Adjusting the biaxial strain in the (001) plane to reach a target density in Bi2Sb2Te3S3 (R3m)

For Bi2Sb2Te3S3 (R3m), the aim was to find the biaxial strain in the (001) plane at which the density reaches 6.768 g/cm³, to within 0.008 g/cm³. The calculations were made with LDA in CP2K. The calculations can only be carried out at 0, +1, +2 and +3 %, so the answer is limited to these settings.

At 0 %, the first calculation gave 6.828 g/cm³. With the result too high, I relied on the fact that stretching a crystal usually lowers its density. That points towards +2 %, which gave 6.716 g/cm³. A linear estimate based on the last two runs gives about +1.1 %, so I took the nearest available setting, +1 %. It gave 6.769 g/cm³. With this result the target is met within the tolerance, after three runs.